I searched for the pressure at which the mean nearest-neighbour distance of Li4NbO4 (I4/m) is 1.89 Å, give or take 0.01 Å, using PBEsol in VASP 6.6.1. The setup allows runs at 0, 4, 8, 12 and 16 GPa, but not at any other setting.

The run at 16 GPa came first, with 1.81 Å. With the current value too low, and given that pressure usually brings the atoms closer together, the sensible next step was 8 GPa. It produced 1.86 Å. A straight line through the last two runs reaches the target at about 3.2 GPa. The nearest setting available is 4 GPa, which gave 1.89 Å. Since that falls inside the tolerance, no further runs were needed. In total it took three runs.

Below is a table of all the runs described above, in the order I made them.

| pressure (GPa) | mean nearest-neighbour distance (Å) |
|---|---|
| 16 | 1.81 |
| 8 | 1.86 |
| 4 | 1.89 |